The objective is to find, among 12 point defects in crystals that contain cadmium, a crystal whose gap between filled and empty levels is 0.81 eV within 0.10 eV. Each candidate is calculated separately with HSE06 in the unnamed plane-wave code. The following table summarises the distance to the site's neighbours of the candidates, taken from earlier calculations.

| candidate | crystal structure | defect | mean distance to neighbours (Å) |
|---|---|---|---|
| Ga4CdBi4S | Cm | Ge-doped, cell of 30 atoms | 2.7599 |
| CdGeP2 | I-42d | Pb-doped, cell of 40 atoms | 2.8026 |
| CdSnO3 | Pnma | Ge-doped, cell of 40 atoms | 1.9397 |
| In4CdP4S | R3m | Al-doped, cell of 40 atoms | 2.4127 |
| Mg2CdHgTe4 | P3m1 | In-doped, cell of 32 atoms | 2.8968 |
| ZnCd5Se2S4 | Cm | Br-doped, cell of 24 atoms | 2.8576 |
| CdGeAs2 | I-42d | Zn-doped, cell of 40 atoms | 2.5156 |
| InCdAgSe3 | Cm | Al-doped, cell of 36 atoms | 2.4356 |
| In2CdO4 | spinel | Ga-doped, cell of 56 atoms | 2.0341 |
| CdCu2SiS4 | Pmn2_1 | Ag-doped, cell of 32 atoms | 2.5494 |
| GaCd2AgTe4 | I-42m | In-doped, cell of 32 atoms | 2.7952 |
| MgCd5S6 | P3m1 | Se-doped, cell of 36 atoms | 2.6352 |

Within point defects in crystals that contain cadmium, earlier results show a smaller gap between filled and empty levels for most of those with a larger distance to the site's neighbours. This serves as a guide in choosing among the candidates. For Se-doped MgCd5S6, the first candidate, the calculated gap between filled and empty levels is 2.28 eV. With the result too high, a candidate with a larger distance to the site's neighbours is selected, namely In-doped Mg2CdHgTe4 at 2.8968 Å. It yields 0.00 eV. A linear estimate from the last two results places the target near a distance to the site's neighbours of 2.8039 Å. The closest remaining candidate is Pb-doped CdGeP2, at 2.8026 Å. Its result is 0.79 eV. This is the crystal in question, and no further candidates are examined.